Screening films that contain iron by surface energy

The question was which of 16 films that contain iron reaches a surface energy of 3.302 J/m² within 0.040 J/m², and we answered it by calculating one candidate at a time with PBEsol in VASP.

The mean nearest-neighbour distance of every candidate is available from earlier calculations and is collected here.

| candidate | crystal structure | film | mean nearest-neighbour distance (Å) |
|---|---|---|---|
| FeNiB2(010) | Amm2 | 5.7 Å | 1.91 |
| FeCo4(001) | C2/m | 10.5 Å | 2.38 |
| MnFeCo(100) | I4mm | 7.0 Å | 2.38 |
| Fe2Ni3(100) | C2/m | 7.2 Å | 2.40 |
| ZrFe2Si2(100) | I4/mmm | 5.7 Å | 2.34 |
| Fe3Ni2(001) | Immm | 13.1 Å | 2.41 |
| FeCo(10-10) | R-3m | 5.0 Å | 2.39 |
| FeCoPt2(110) | Pmmm | 8.7 Å | 2.56 |
| FeNi5(110) | Pmmm | 8.0 Å | 2.42 |
| Fe3NiB2(110) | Fmm2 | 3.6 Å | 1.97 |
| FeNi(110) | P4/mmm | 10.5 Å | 2.45 |
| FeCo3(111) | Cu3Au type | 6.0 Å | 2.44 |
| AlFeCo2(110) | Heusler | 4.0 Å | 2.34 |
| MnFeNi(100) | I4mm | 3.6 Å | 2.37 |
| FeSb2(010) | Pnnm | 9.7 Å | 2.52 |
| FeCu(110) | P4/mmm | 7.0 Å | 2.42 |

The choice is guided by earlier results for films that contain iron, in which a larger mean nearest-neighbour distance mostly came with a lower surface energy. For FeNi(110), the first candidate, the surface energy is 2.758 J/m². The value is below the target, and the next candidate therefore has a smaller mean nearest-neighbour distance. For ZrFe2Si2(100), with 2.34 Å, the result is 2.928 J/m². Too low, so a smaller mean nearest-neighbour distance was needed next. Fe3NiB2(110), with a mean nearest-neighbour distance of 1.97 Å, yields 2.823 J/m². Against the rule of thumb, Fe3NiB2(110) took the value further from the target, which shows that the mean nearest-neighbour distance alone does not decide the outcome. The search went on. Since the result is too low, we chose FeNiB2(010), whose mean nearest-neighbour distance is smaller at 1.91 Å, and obtained 3.287 J/m². That is close enough to the target, 3.302 J/m², and the search ends with this crystal after four runs.